### Finding the biaxial strain in the (010) plane that gives TiTaSi2 (Immm) the wanted mean nearest-neighbour distance

This entry tracks the search for the biaxial strain in the (010) plane that brings the mean nearest-neighbour distance of TiTaSi2 (Immm) to 2.64 Å, within 0.01 Å, using MACE-MPA-0 calculations in MACE 0.3.16. We only have calculations at 0, +1, +2 and +3 %, so those are the settings to choose from.

Starting at 0 %, we get 2.59 Å. The value so far is too low. Since stretching a crystal usually moves its atoms apart, the next setting to try is +1 %, which gives 2.62 Å. Drawing a straight line through the last two results puts the target near +1.7 %. The nearest setting we can use is +2 %, with a result of 2.64 Å. That counts as a match for the target, and the search ends here after three runs.